Screening crystals of three elements for a given effective electron mass

Which of 14 crystals of three elements has an effective electron mass of 1.29 mₑ, within 0.04 mₑ? The effective electron mass is calculated for one candidate at a time, with LDA in VASP. Earlier calculations provide the band gap of all candidates. They are collected in the table below.

```
candidate         structure  band gap (eV)
La3LuO6                  Cm           3.77
ZrGeO4                 Pmmn           1.29
Zr3Si3N8                P-6           2.06
Si5SnC6                P3m1           0.72
ZrSiO4                 Amm2           4.78
CaTiO3                 P4mm           2.10
LiBiO3                 R-3c           0.79
HfMoO5                   Pm           0.95
KTaO3      cubic perovskite           2.07
Cd8Se7S                  Pm           0.51
Ga6As5P                P3m1           0.67
Si3Ge3N8                 C2           3.17
SrTiO3                 P4mm           1.80
LuScO3                 P3m1           3.68
```

The search was guided by earlier results for crystals of three elements. In these, the effective electron mass is mostly larger where the band gap is larger.

1. The search starts with Si5SnC6. The result is 0.45 mₑ.
2. This is too low. A crystal with a larger band gap is next. This is La3LuO6, with a band gap of 3.77 eV. It gives 1.31 mₑ.

The crystal meets the condition. The search took two runs.